# Screening crystals that contain gallium for a target volume per atom

PET-OMat-S+D3(BJ) calculations in UPET, one candidate at a time, are used to find which of 12 crystals that contain gallium reaches a volume per atom of 28.0 Å³ within 0.8 Å³.

Known values of mean atomic mass for all candidates are given below.

| candidate | mean atomic mass (u) |
|---|---|
| Ga3InO6 (Cm) | 42.0 |
| Sc5GaN6 (P4/mmm) | 31.5 |
| Sc2GaN3 (C2/c) | 33.6 |
| Ga2Te5 (I4/m) | 111.1 |
| Ga5InBi3As3 (P3m1) | 109.6 |
| Ga2InSb3 (P6_3mc) | 103.3 |
| YGa2InN4 (Pmm2) | 49.9 |
| Ga4Te2SeS (Cm) | 80.6 |
| Ga4In4Sb4As3P (P3m1) | 92.6 |
| Ga4InAs5 (Imm2) | 76.8 |
| Al6GaSb7 (I-4m2) | 77.4 |
| Ga3As2P (Cc) | 65.0 |

Earlier results show that crystals that contain gallium with a higher mean atomic mass mostly have a larger volume per atom. The selection follows this trend.

First, Sc2GaN3 is calculated: 10.8 Å³.

This is too low, so a crystal with a higher mean atomic mass follows: Ga4In4Sb4As3P (92.6 u), giving 28.3 Å³.

With this result, the crystal matching 28.0 Å³ is found.